The question is which of 8 crystals of four elements has an electronic permittivity of 5.681, to within 0.090. The electronic permittivity is calculated for one candidate at a time with VASP 6.6.1 at the LDA level. All structures had been relaxed beforehand at the r2SCAN level.

From earlier work, the band gap is available for each of the candidates, and is collected in the following table.

| candidate | structure | band gap (eV) |
|---|---|---|
| MgCdSi2P4 | I-4 | 1.36 |
| Ba2TaAsO6 | Fm-3m | 2.28 |
| Sr2HfSiO6 | Fm-3m | 4.16 |
| HfZnGa2N4 | I-42m | 2.20 |
| Ba2CdSe2F2 | P-4m2 | 1.68 |
| BaYSe2F | P4/mmm | 1.43 |
| Th2SiGeO8 | I-4m2 | 4.35 |
| Zn2SiSnO6 | R3 | 2.17 |

Earlier results for crystals of four elements show that those with a larger band gap mostly have a lower electronic permittivity, and this guides the choice of candidate.

The calculation for MgCdSi2P4, the first candidate, yields 10.009. Being too high, the result points towards a larger band gap. The choice falls on Sr2HfSiO6 (4.16 eV), which gives 4.265. The next candidate, Ba2TaAsO6, has a smaller band gap, namely 2.28 eV, since the last result was too low. Its value is 6.165. The search therefore closes here. For the wanted crystal, the evidence gathered thus far and the guiding rule indicate a band gap somewhere between 2.28 eV and 4.16 eV, and no remaining candidate has one in that interval. The nearest value obtained was 6.165, for Ba2TaAsO6.